The minimum direct gap of crystals of three elements and a search for a set value

Which of 9 crystals of three elements has a minimum direct gap of 1.039 eV, within 0.070 eV? We calculate the minimum direct gap for one candidate at a time, using TASK in GPAW. The crystal structures were relaxed with PBEsol before these calculations. The following table lists the mean atomic mass of the candidates, which is already known.

```
candidate                  mean atomic mass (u)
CaTiO3 (cubic perovskite)                 27.19
BaTiO3 (P4mm)                             46.64
HgZnTe2 (P3m1)                           130.29
Al2GaAs3 (I-4m2)                          58.08
ZnCdTe2 (P-4m2)                          108.25
YNiBi (half-Heusler)                     118.86
B3Sb2As (Imm2)                            58.48
BaSnO3 (cubic perovskite)                 60.81
GaAlAs2 (P3m1)                            61.64
```

Among crystals of three elements, a higher mean atomic mass mostly goes with a smaller minimum direct gap. This is known from earlier results. It guided my choice.

The first candidate is GaAlAs2. Its minimum direct gap comes out as 1.791 eV. The value is too high, so the next crystal needs a higher mean atomic mass. We try YNiBi (118.86 u) and get 1.339 eV. That value is too high. We move to a higher mean atomic mass and take HgZnTe2, whose mean atomic mass is 130.29 u. The result is 1.007 eV. The value is close enough to 1.039 eV. This crystal is the answer.